**Looking through crystals of space group R32 for a given band gap**

The question is which of 16 crystals of space group R32 has a band gap of 5.44 eV, within 0.20 eV. The band gap is calculated for one candidate at a time with r2SCAN in VASP. Structural relaxation was done beforehand with PBE. The following table gives the known mean atomic mass for every candidate.

| candidate | mean atomic mass (u) |
|---|---|
| AlInO3 | 38.0 |
| MgHfAl2O6 | 35.3 |
| Ti2SnPbO6 | 51.8 |
| SnO2 | 50.2 |
| Nb3V3As2 | 72.7 |
| LuAl2FeO6 | 38.1 |
| LaLuAl2O6 | 46.4 |
| Cr3Mo3Si2 | 62.5 |
| AlIn3O6 | 46.7 |
| ZrAl2PbO6 | 44.8 |
| MgAl2SnO6 | 29.3 |
| Sc2TiBiO6 | 44.3 |
| Sr2Au3Sb3O8 | 78.7 |
| LaAl2BiO6 | 49.8 |
| Al3GaO6 | 24.7 |
| LuYAl2O6 | 41.4 |

Among crystals of space group R32, the mean atomic mass and the band gap have mostly moved in opposite directions in earlier results: where the mean atomic mass is higher, the band gap is usually smaller. The search uses this as a guide. I start with Ti2SnPbO6, which gives 1.35 eV. Too low, so I pick Al3GaO6, whose mean atomic mass is lower at 24.7 u. Its result is 5.28 eV. The search is complete after two runs, since this crystal is the one that was looked for.